Searching among crystals that contain indium for a crystal with a prescribed elastic constant C12

In this protocol the elastic constant C12 of 10 crystals that contain indium is calculated one crystal after the other with WC in GPAW until one of them reaches 54 GPa within 3 GPa. For each candidate, the volume per atom is already known from previous calculations, as the table shows.

```
candidate,volume per atom (Å³)
ZnIn (CsCl type),20.3
InAs (wurtzite),28.1
InAlSb2 (P-4m2),31.5
HfInAu (half-Heusler),21.8
InP (zinc blende),25.3
TiInAu (half-Heusler),20.4
InP (wurtzite),25.3
InN (rock salt),12.5
AlInAs2 (P-4m2),25.3
InAs (zinc blende),28.1
```

The choice of candidate follows a trend seen in earlier results for crystals that contain indium: where the volume per atom is larger, the elastic constant C12 is mostly lower. As the first candidate we take HfInAu. Its elastic constant C12 comes out at 98 GPa. To bring the value down toward the target, a crystal with a larger volume per atom is chosen next: InAs (wurtzite), at 28.1 Å³, which gives 43 GPa. The result is below the target, so we continue with InP (zinc blende), a candidate with a smaller volume per atom (25.3 Å³), and obtain 54 GPa. This crystal thus meets the target within the tolerance, which concludes the search after three runs.